The task is to find the pressure that gives LiCuCl2 (R-3m) a change in volume per atom of -12.6 %. The result may differ from the target by 0.7 %. Each run uses PBE in the unnamed plane-wave code. The only settings that can be computed are 3, 6, 9 and 12 GPa.

The first setting tried is 9 GPa. The calculation gives -14.1 %. The value so far is too low. The direction of change is not yet known. A run at 6 GPa is made to find it. It gives -10.5 %. The search ends without a match. The target -12.6 % falls between the results of the neighbouring settings 6 GPa and 9 GPa. Neither lies within the tolerance. The best of the two is 9 GPa, at -14.1 %. Interpolating linearly, the target would be reached near 7.8 GPa.